The question is which of 10 zinc-doped crystals has a substitution energy of 1.292 eV, within 0.100 eV. The substitution energy is calculated with PBEsol in the unnamed code, one candidate at a time. Earlier calculations already give the distance to the site's neighbours of every candidate. They are listed below.

| candidate | crystal structure | defect | mean distance to neighbours (Å) |
|---|---|---|---|
| Al2Pt | antifluorite | Zn-doped, cell of 24 atoms | 2.585 |
| GaInSb2 | Cm | Zn-doped, cell of 32 atoms | 2.859 |
| Sc2AlGaO6 | R3 | Zn-doped, cell of 40 atoms | 2.078 |
| In5AgSe4S4 | P-42m | Zn-doped, cell of 28 atoms | 2.400 |
| AlCuPt2 | P4/mmm | Zn-doped, cell of 32 atoms | 2.696 |
| AlAgO2 | R-3m | Zn-doped, cell of 28 atoms | 2.062 |
| CuAu | P4/mmm | Zn-doped, cell of 32 atoms | 2.746 |
| Ti10Ga6C | P-31m | Zn-doped, cell of 51 atoms | 2.810 |
| Ni2CuAu3Sn2 | Amm2 | Zn-doped, cell of 32 atoms | 2.670 |
| LiAgTcCl6 | R3 | Zn-doped, cell of 36 atoms | 2.454 |

Earlier results for zinc-doped crystals show that those with a larger distance to the site's neighbours mostly have a lower substitution energy. I used this to choose the candidates.

1. I started with Zn-doped Ti10Ga6C. Its substitution energy comes out as 1.041 eV.
2. The result is below the target, so I took Zn-doped CuAu, with a smaller distance to the site's neighbours of 2.746 Å. It gives -0.378 eV.
3. Against the rule of thumb, Zn-doped CuAu moved the value away from the target. The distance to the site's neighbours evidently does not decide alone. I continued from there. Since the value is too low, the next choice is Zn-doped LiAgTcCl6, whose distance to the site's neighbours is smaller at 2.454 Å. The result is 1.299 eV.

This crystal is the one being sought, so the search ends after three runs.